**Finding the share of Ta replaced by Fe that gives Ta (bcc) a target mean nearest-neighbour distance**

This search asks which share of Ta replaced by Fe gives Ta (bcc) a mean nearest-neighbour distance of 2.504 Å, within 0.020 Å. The calculations are done with PBE in VASP. Runs can be done at 0, 25, 50, 75 and 100 %, but not at any setting in between or beyond.

The first run, at 0 %, gives 2.875 Å. The value from the first run, taken at one end of the settings, is too high. Settings on one side are all that is left to try. Next comes 50 %, giving 2.654 Å. From a straight line through the two latest results, the target should be reached at about 84 %. Running at 75 %, the nearest option, gives 2.552 Å. The change helped, just not enough, so we push on to 100 %. The result there is 2.450 Å. The search ends without a match. The neighbouring settings 75 % and 100 % give results on either side of 2.504 Å, and neither falls within the tolerance. Closest is 75 %, at 2.552 Å. Drawing a straight line between them puts the target at roughly 87 %.